The aim is to establish the biaxial strain in the (100) plane for which the mean nearest-neighbour distance of CuW (P4/nmm) lies within 0.0009 Å of 2.5711 Å. To this end, runs at several settings were made with PBEsol in SIESTA. Calculations can be performed only at the following settings: -1.6, -0.8, 0, +0.8 and +1.6 %.

Starting at 0 %, one obtains 2.5692 Å.

The next run uses +0.8 % and gives 2.5715 Å. This setting was chosen because the value so far was too low, and stretching a crystal usually moves its atoms apart. This value lies within the tolerance, so no further runs are needed.